The strain normal to the plane of Ti5Nb (Pmmm) as a function of biaxial strain in the (010) plane

This section reports on a search for the biaxial strain in the (010) plane at which Ti5Nb (Pmmm) attains a strain normal to the plane of −1.888 %, with a tolerance of 0.500 %. All runs use PBE in VASP 6.6.1. The runs are restricted to -2.4, -1.2, +1.2 and +2.4 %, and no other settings are available.

The initial run was made at −1.2 % and produced 2.222 %. Because a crystal that is stretched in a plane usually gets thinner across it, a value that is too high indicates which side of the range to pursue. The run at +1.2 % was chosen on that basis and yields −2.041 %.

This lies within the tolerance of the target, and the search is concluded after two runs. Between the runs, an interpolation places the exact value of −1.888 % at about +1.11 %.